## Crystals that contain boron screened by minimum direct gap

Which of 12 crystals that contain boron has a minimum direct gap of 1.16 eV, within 0.09 eV? We calculate the minimum direct gap with r2SCAN in Quantum ESPRESSO, one candidate at a time. The atomic positions and cell shapes had already been relaxed with PBE+D3(BJ), not with the method used for these calculations.

The following table lists the candidates together with their known mean atomic mass.

| candidate | mean atomic mass (u) |
|---|---|
| AlB3N4 (C2/m) | 14 |
| ScB7N8 (Amm2) | 15 |
| AlB7N8 (Amm2) | 13 |
| AlB5N6 (P-62m) | 14 |
| AlB5N6 (P-6m2) | 14 |
| AlBPN (P-6m2) | 21 |
| B2PN (P-6m2) | 17 |
| AlB3PN3 (Pmm2) | 17 |
| AlBN2 (P3m1) | 16 |
| AlB3N4 (Pmm2) | 14 |
| B2PN (Cmm2) | 17 |
| AlB5P3N3 (Cm) | 18 |

The choice is guided by earlier results for crystals that contain boron, in which a higher mean atomic mass mostly goes with a smaller minimum direct gap.

1. The search begins with AlB3PN3, for which the minimum direct gap is 1.82 eV.
2. Because the last result is too high, the next choice is AlB5P3N3, a crystal with a higher mean atomic mass (18 u). It gives 1.35 eV.
3. The result is too high. Going to a higher mean atomic mass leads us to AlBPN (mean atomic mass 21 u), with a result of 1.15 eV.

This crystal meets the target within the tolerance, and no further candidates need to be checked.